Out of 10 crystals that contain nitrogen, we want the one with a band gap of 2.220 eV within 0.090 eV. The band gap comes from PBE calculations in GPAW, done candidate by candidate. The crystal structures were relaxed beforehand with PBEsol, not with the method used for these values.

Each candidate's mean atomic mass is known in advance and given below.

| candidate | structure | mean atomic mass (u) |
|---|---|---|
| Nb2V2CN3 | Cmmm | 42.7 |
| Sr6GaN5 | P6_3/mcm | 55.5 |
| TiMoN2 | R-3m | 43.0 |
| ZnGeN2 | R-3m | 41.5 |
| ScGaN2 | P3m1 | 35.7 |
| Zr2N2O | Pnma | 45.3 |
| Zr3Hf2Ti3N8 | P2/m | 55.4 |
| Nb2W2CN3 | Cmmm | 75.9 |
| LaScGaN3 | I4mm | 49.3 |
| AlGa2N3 | Cc | 34.7 |

For crystals that contain nitrogen, earlier results show a band gap that is mostly smaller where the mean atomic mass is higher. We let this guide which candidate to try.

We begin with LaScGaN3 and obtain 0.172 eV.

Below target, so we go to AlGa2N3, whose mean atomic mass is lower at 34.7 u. Result: 2.604 eV.

A straight line through the last two results puts the target at a mean atomic mass of about 37.0 u. Of the candidates left, ScGaN2 comes nearest (35.7 u), and it gives 2.240 eV.

That is close enough to 2.220 eV, and this crystal is the one we were after.